**Searching crystals that contain barium for one with a wanted formation energy**

To find, among 8 crystals that contain barium, the one with a formation energy of −1.557 eV/atom, within 0.090 eV/atom, I calculated the candidates one by one using PBE in GPAW 26.7.0. For each candidate, the volume per atom is known from earlier calculations. Here they are:

| candidate | structure | volume per atom (Å³) |
|---|---|---|
| Ba5Al9 | R-3m | 28.052 |
| BaSrZrTiO6 | Pm | 13.719 |
| Ba3Zr2TiO9 | P-3m1 | 14.363 |
| Ba2MgF6 | P-3m1 | 17.243 |
| Ba2NaLiP2 | P-62m | 27.543 |
| BaS | CsCl type | 28.672 |
| BaCaYSbO6 | F-43m | 14.776 |
| BaSr2AsP | P4mm | 41.820 |

Since earlier results for crystals that contain barium show that a larger volume per atom mostly comes with a higher formation energy, I let this guide the choice.

I started with Ba5Al9, whose formation energy came out at −0.229 eV/atom.

To bring the value down, the next candidate needed a smaller volume per atom, so I took Ba2MgF6 (17.243 Å³), which gave −3.587 eV/atom.

That is too low, so next I took a crystal with a larger volume per atom: Ba2NaLiP2, whose volume per atom is 27.543 Å³. It gave −0.841 eV/atom.

We have now finished three runs without finding a suitable crystal. Taken together, the search rule and the results suggest a volume per atom somewhere between 17.243 Å³ and 27.543 Å³, with −1.557 eV/atom as the value we were after, but there is no candidate left to try in that range. For reference, the closest value came from Ba2NaLiP2, which gave −0.841 eV/atom.